The task is to find which of 15 crystals of two elements has a density of 1.40 g/cm³, within 0.20 g/cm³. We shall calculate the density with rev-vdW-DF2 in VASP, taking one candidate after another. The following table gives the mean atomic mass of each candidate. These values are already known.

```json
[
  {"candidate": "AlNi (CsCl type)", "mean atomic mass (u)": 43},
  {"candidate": "SnSe (NiAs type)", "mean atomic mass (u)": 99},
  {"candidate": "SiH (P-3m1)", "mean atomic mass (u)": 15},
  {"candidate": "CuBr2 (CdI2 type)", "mean atomic mass (u)": 74},
  {"candidate": "CdSe (wurtzite)", "mean atomic mass (u)": 96},
  {"candidate": "TaSe2 (R3m)", "mean atomic mass (u)": 113},
  {"candidate": "HfCl3 (C2/m)", "mean atomic mass (u)": 71},
  {"candidate": "Ga4C (P-43m)", "mean atomic mass (u)": 58},
  {"candidate": "In3Se4 (C2/m)", "mean atomic mass (u)": 94},
  {"candidate": "LiI (I4/mmm)", "mean atomic mass (u)": 67},
  {"candidate": "CuO (P4/nmm)", "mean atomic mass (u)": 40},
  {"candidate": "WTe2 (Pmn2_1)", "mean atomic mass (u)": 146},
  {"candidate": "BAs (P6_3/mmc)", "mean atomic mass (u)": 43},
  {"candidate": "VS2 (P6_3/mmc)", "mean atomic mass (u)": 38},
  {"candidate": "FeNi (CsCl type)", "mean atomic mass (u)": 57}
]
```

For crystals of two elements, earlier results suggest that the density is mostly higher where the mean atomic mass is higher. This is our guide in choosing the next candidate. We start with In3Se4, whose density comes out as 6.12 g/cm³. That is too high, so we pick a crystal with a lower mean atomic mass: VS2, whose mean atomic mass is 38 u. It gives 3.74 g/cm³. Since the value is too high, we look for a lower mean atomic mass. SiH has 15 u, and its result is 1.50 g/cm³. With 1.50 g/cm³, SiH is close enough to 1.40 g/cm³, so we can stop here.